Screening of crystals that contain lead for a target transverse speed of sound

The task is to find which of 11 crystals that contain lead has a transverse speed of sound of 2.053 km/s, within 0.020 km/s. The transverse speed of sound is calculated for one candidate at a time with MACE-MPA-0 in MACE 0.3.16. Values of mean nearest-neighbour distance for each candidate, from earlier calculations, are listed below.

| candidate | structure | mean nearest-neighbour distance (Å) |
|---|---|---|
| Ge2PbC | R3m | 2.19 |
| Li6NiPb2 | P-62m | 2.74 |
| Pb6Te4SeS | Cmmm | 3.13 |
| HfNbPb2O6 | I4mm | 2.12 |
| GaPb2 | I4/mmm | 3.22 |
| ZnPdRuPb | P4mm | 2.74 |
| Zr3Hf2Pb5O15 | R3m | 2.13 |
| LaTaPb2O6 | C2/m | 2.16 |
| CdPb2S3 | P-3m1 | 2.88 |
| Ge2SnPb | R3m | 2.68 |
| In3Ru2Pb | Pmna | 2.79 |

Earlier results for crystals that contain lead show that those with a larger mean nearest-neighbour distance mostly have a lower transverse speed of sound. This guides the choice of candidates.

The first candidate is Zr3Hf2Pb5O15. Its transverse speed of sound comes out as 2.548 km/s.

Above target. Next is Ge2SnPb, with a larger mean nearest-neighbour distance (2.68 Å). Result: 1.494 km/s.

The result falls short of the target. The next candidate has a smaller mean nearest-neighbour distance: LaTaPb2O6 (2.16 Å), which gives 2.047 km/s.

The result matches the target, which identifies this crystal as the one sought and ends the search.